Among 10 films that contain magnesium, I look for one whose ionisation energy is 6.360 eV within 0.070 eV. Each candidate gets its own HSE06@PBE calculation in GPAW. For the structures, I used the result of a relaxation with r2SCAN done before these runs.

The table gives the band gap of each candidate, taken from earlier calculations.

| candidate | crystal structure | film | band gap (eV) |
|---|---|---|---|
| MgTe2(110) | Pa-3 | 12.4 Å | 1.7 |
| Mg3Se2S(10-10) | P-3m1 | 9.8 Å | 1.6 |
| MgCd2C3N6(010) | C2/m | 10.3 Å | 3.4 |
| MgS(10-10) | P6_3mc | 3.5 Å | 2.1 |
| Mg2Cd2HgTeSe4(100) | C2 | 4.8 Å | 2.1 |
| MgPbS2(010) | Pmmn | 8.5 Å | 1.9 |
| MgPb2Te2Se(110) | I4mm | 12.6 Å | 1.0 |
| Mg3P2(111) | Pn-3m | 10.4 Å | 2.1 |
| MgZnO2(11-20) | P3m1 | 4.9 Å | 3.9 |
| MgSnAs2(110) | I-42d | 6.5 Å | 1.1 |

Earlier results for films that contain magnesium show that those with a larger band gap mostly have a higher ionisation energy. I use this to choose the next candidate. My first run is for Mg3P2(111), and the result is 4.624 eV. Since this falls short, the next candidate should have a larger band gap. I choose MgZnO2(11-20), at 3.9 eV, and get 7.079 eV. The straight line through the last two results crosses the target at a band gap near 3.4 eV. The nearest candidate still open is MgCd2C3N6(010), with 3.4 eV, and its result is 5.742 eV. I did not find a suitable crystal. Based on the results and the guiding rule, the target of 6.360 eV calls for a band gap between 3.4 eV and 3.9 eV, and the candidates not yet computed all lie outside that range. Over three runs, the closest result was for MgCd2C3N6(010), with 5.742 eV.